# Share of Mg replaced by Zn at which Mg2TeS (P3m1) attains the wanted lattice parameter a

Sought is the share of Mg replaced by Zn at which Mg2TeS (P3m1) has a lattice parameter a of 4.10 Å, within 0.01 Å. Calculations with r2SCAN in the unnamed code are used. Only 0, 33.3, 66.7, 83.3 and 100 % are supported as settings for new runs.

A first run is made at 33.3 %, giving 4.22 Å. Too high. A second run at 66.7 % is needed to establish the direction and gives 4.14 Å. A straight line through the last two runs reaches the target at about 83 %. The nearest available setting is 83.3 %, which gives 4.10 Å. With this, 4.10 Å is matched within the tolerance after three runs, and the search is closed.